Target substitution energy: a search through mercury-doped crystals

Which of 16 mercury-doped crystals reaches a substitution energy of 2.15 eV? A deviation of up to 0.20 eV is accepted. The candidates are calculated one after the other, using PET-OMat-S in UPET.

For each candidate, the distance to the site's neighbours was calculated earlier. The table below collects these values.

| candidate | crystal structure | defect | mean distance to neighbours (Å) |
|---|---|---|---|
| AlAgTe2 | I-42d | Hg-doped, cell of 32 atoms | 2.84 |
| NaInSe2 | R-3m | Hg-doped, cell of 28 atoms | 2.90 |
| In2O3 | R-3c | Hg-doped, cell of 30 atoms | 2.38 |
| AlGa2N3 | P6_3mc | Hg-doped, cell of 36 atoms | 2.25 |
| AlInAsP | Pmm2 | Hg-doped, cell of 32 atoms | 2.62 |
| AlGa2As2P | I-4m2 | Hg-doped, cell of 30 atoms | 2.62 |
| Ga2S3 | Cc | Hg-doped, cell of 40 atoms | 2.57 |
| TiNbAlC | P-6m2 | Hg-doped, cell of 32 atoms | 3.02 |
| In4Sb3As | P-43m | Hg-doped, cell of 32 atoms | 2.80 |
| Ga3InSe4 | – | Hg-doped, sheet, cell of 32 atoms | 2.70 |
| Al3Sb2P | Imm2 | Hg-doped, cell of 30 atoms | 2.72 |
| AlIn2As3 | Imm2 | Hg-doped, cell of 30 atoms | 2.66 |
| K2NaCl3 | P-3m1 | Hg-doped, cell of 24 atoms | 3.13 |
| ZrHfAl4C5 | R3m | Hg-doped, cell of 33 atoms | 2.28 |
| Sc2InN3 | P-3m1 | Hg-doped, +3% biaxial strain in the (0001) plane, cell of 24 atoms | 2.44 |
| Sc3InN4 | I4/mmm | Hg-doped, cell of 32 atoms | 2.39 |

Earlier results for mercury-doped crystals show a trend. Those with a larger distance to the site's neighbours mostly have a lower substitution energy. This guides the choice of candidates.

The first calculation is for Hg-doped ZrHfAl4C5. The result is 5.32 eV. Since the value is too high, Hg-doped AlAgTe2 follows. Its distance to the site's neighbours of 2.84 Å is larger. The calculation gives 1.06 eV. A linear estimate from the last two results gives a distance to the site's neighbours of about 2.70 Å. The closest remaining candidate is Hg-doped Ga3InSe4, with 2.70 Å. Its result is 0.95 eV. The step to Hg-doped Ga3InSe4 went the wrong way. The distance to the site's neighbours is therefore not the only factor. Since the value is too low, Hg-doped Sc2InN3 follows. Its distance to the site's neighbours of 2.44 Å is smaller. The calculation gives 3.06 eV. Linear estimate: distance to the site's neighbours of about 2.55 Å. Nearest remaining candidate: Hg-doped Ga2S3, at 2.57 Å. Result: 2.09 eV. Its value meets the target of 2.15 eV within the tolerance. The search stops with this crystal.